### Searching crystals that contain ruthenium for a target volume per atom

The aim here is to find, among 13 crystals that contain ruthenium, one with a volume per atom of 13.822 Å³ to within 0.300 Å³. Each candidate gets its own PBEsol calculation in GPAW, one after the other.

For guidance we have the mean atomic mass of all candidates, as follows:

```
candidate	structure	mean atomic mass (u)
Ru3OsGeSn3	P1	115.3
TiRuBi2O6	R3	66.3
MgZrInRu	P4mm	82.9
AlAgPtRu	F-43m	107.8
Nb2CuRu	P4/mmm	87.6
RuPbS4	Cmmm	72.8
Al2RuBiO6	R3	46.0
Ti2Al3IrRu4	P4mm	77.3
TaNbRu2	P4/mmm	119.0
RuGe	NiAs type	86.8
MnFeRuBiO6	R3	51.7
ScRuBi2O6	R3	66.0
MnRu3Ge4	R3	81.1
```

For crystals that contain ruthenium, past results suggest that a larger volume per atom usually comes with a higher mean atomic mass. We pick candidates with that in mind.

The first candidate is TiRuBi2O6, and it gives 11.852 Å³.

The result is below the target, so the next pick has a higher mean atomic mass. That is MnRu3Ge4, with 81.1 u, and it gives 13.832 Å³.

So this is the crystal we were looking for, and the search ends after two runs.